This search looks for the pressure at which the effective hole mass of GeSe2 (I-42d) comes to 0.48 mₑ, to within 0.02 mₑ. mBJ calculations, run in VASP. These calculations start from structures relaxed with HSE06. We can compute at 2, 4, 6 and 8 GPa, and at no setting in between.

Starting at 4 GPa: 0.45 mₑ. The value is below target. To find the direction, a second run at 6 GPa gives 0.40 mₑ.

Straight-line estimate: 2.8 GPa. Next run at 2 GPa, the nearest available, returns 0.54 mₑ. The search ends without a match. The target of 0.48 mₑ falls between the results for 2 GPa and 4 GPa, two neighbouring settings, and both miss the tolerance. 4 GPa comes closest, with 0.45 mₑ. Linear interpolation puts the target near 3.3 GPa.